The question was at which strain along [100] under uniaxial stress the density of ReMo3S8 (Imm2) would be 5.915 g/cm³, with a tolerance of 0.005 g/cm³. It was answered by runs with PBE+D3(BJ) in VASP. The runs were restricted to the following settings: -1.5, -0.75, 0, +0.75 and +1.5 %.

Starting at 0 %, the calculation returned 5.893 g/cm³. The value so far was too low. Since stretching a crystal usually lowers its density, the next run used −1.5 %, which gave 5.944 g/cm³. A straight line through the last two runs reached the target at about −0.65 %. The nearest available setting, −0.75 %, gave 5.918 g/cm³. The target was reached at −0.75 %, where the result was 5.918 g/cm³. In total, three runs were made.